The biaxial strain in the (100) plane at which the volume per atom of Cd3HgSe4 (Pm) reaches 28.660 Å³, within 0.060 Å³, was determined by calculations with PET-MAD-S 1.6 in UPET. Calculations are restricted to the settings -3.6, -2.4, -1.2 and 0 %, and no others can be run.

The first run, at 0 %, gave 29.084 Å³. The run so far gave a value that is too high, and stretching a crystal usually gives it more volume. This points towards -2.4 %, which was run next and gave 28.291 Å³.

A straight line through the last two results gives about -1.3 % for the target. The nearest available setting is -1.2 %, which gave 28.690 Å³. The tolerance is met by this value, so the search was concluded.